Selecting from crystals of space group P-6m2 that contain ruthenium by density of states near the Fermi level

Among 8 crystals of space group P-6m2 that contain ruthenium, one with a density of states near the Fermi level within 0.02 states/eV per atom of 1.01 states/eV per atom is sought. Calculations with LDA in Quantum ESPRESSO are run for one candidate at a time. For each candidate, the table gives the mean atomic mass, which is known beforehand.

```
candidate,mean atomic mass (u)
Ru9Re,109.58
PtRu3,124.57
RhRu3,101.53
NiIrRu2,113.26
Al6NiRu,40.21
Ru3Mo,99.79
Al6CuRu,40.81
CuRu3,91.69
```

For crystals of space group P-6m2 that contain ruthenium, earlier results suggest that the density of states near the Fermi level is mostly higher where the mean atomic mass is higher. Candidates are chosen with this in mind. The first candidate is Ru3Mo, and its density of states near the Fermi level comes out as 0.92 states/eV per atom. The result falls short of the target. Moving to a higher mean atomic mass, the next candidate is NiIrRu2 (113.26 u), which gives 1.01 states/eV per atom. That makes it the crystal sought, and the search stops after two runs.